Finding a crystal with a given maximum zone-centre phonon frequency without LO shift among crystals that contain copper

Here the question is which of 12 crystals that contain copper reaches a maximum zone-centre phonon frequency without LO shift of 290.1 cm⁻¹ within 10.0 cm⁻¹, answered by calculating one candidate at a time with PET-MAD-S 1.6 in UPET.

For reference, the table below lists the volume per atom of all candidates, taken from earlier calculations.

```
candidate           volume per atom (Å³)
TlCuSeS (P-4)                      23.82
Cu6TeSe5 (P3m1)                    20.48
LaCuSO (P4/nmm)                    16.75
RbCu4Te3 (P4/mmm)                  23.86
Al6CuPt2 (P-3m1)                   16.84
CuAu6 (R-3m)                       17.02
GaCuO2 (P6_3/mmc)                  10.90
MgCuP (P4/nmm)                     14.88
NbCu5 (P6_322)                     12.72
TiCu4Ru (F-43m)                    12.43
Ti3Cu5IrW (Amm2)                   13.69
Al12CuAgIr2 (P3m1)                 15.83
```

For crystals that contain copper, earlier results indicate that the maximum zone-centre phonon frequency without LO shift is mostly lower where the volume per atom is larger. This relation was used to choose candidates.

1. The search opens with Al12CuAgIr2, whose maximum zone-centre phonon frequency without LO shift comes out at 412.7 cm⁻¹.
2. Too high. A crystal with a larger volume per atom is chosen, Cu6TeSe5 (20.48 Å³), and gives 246.1 cm⁻¹.
3. Since the value is below the target, the next choice is Al6CuPt2, whose volume per atom is smaller at 16.84 Å³. The result is 291.3 cm⁻¹.

Hence this crystal is the one being looked for, and no further candidates need to be examined.